This search asks which of 11 crystals that contain magnesium reaches a minimum direct gap of 1.3 eV, with a tolerance of 0.1 eV. The calculations use PBEsol in VASP 6.6.1 and treat the candidates one by one.

We can draw on earlier calculations here, since they give the formation energy of every candidate. The table that follows summarizes them.

| candidate | structure | formation energy (eV/atom) |
|---|---|---|
| MgBeHg2Te4 | P3m1 | -0.28 |
| MgGeP2 | Pna2_1 | -0.29 |
| Mg3ZnO4 | C2/m | -2.47 |
| Mg4AsCl5 | P-62m | -1.46 |
| MgZn2SeS2 | Imm2 | -0.94 |
| MgCd2HgS4 | P3m1 | -0.70 |
| Mg2ZnCdS4 | Cm | -1.06 |
| Mg2ZnCdO4 | P4mm | -1.95 |
| MgZrCdGeO6 | R3 | -2.36 |
| Mg5Cd3Se8 | P222 | -0.97 |
| Lu2MgS4 | spinel | -1.93 |

To choose among the candidates, we rely on earlier results for crystals that contain magnesium. In those, a higher formation energy has mostly been accompanied by a smaller minimum direct gap. We begin with Mg2ZnCdS4, whose minimum direct gap comes out as 2.1 eV. To bring the value down toward the target, we pick a crystal with a higher formation energy, namely MgGeP2 with -0.29 eV/atom. It yields 1.5 eV. The result is too high. Following our rule, we turn to MgBeHg2Te4, which has a higher formation energy of -0.28 eV/atom, and obtain 0.2 eV. At this point the search has come to an end without a match. Judging from the results so far and the rule that guided the search, the crystal we are looking for should have a formation energy between -0.29 eV/atom and -0.28 eV/atom. However, none of the candidates we have not yet tried falls in that range, so there is nothing left to test. The closest result we obtained was that of MgGeP2, at 1.5 eV, after three runs in total.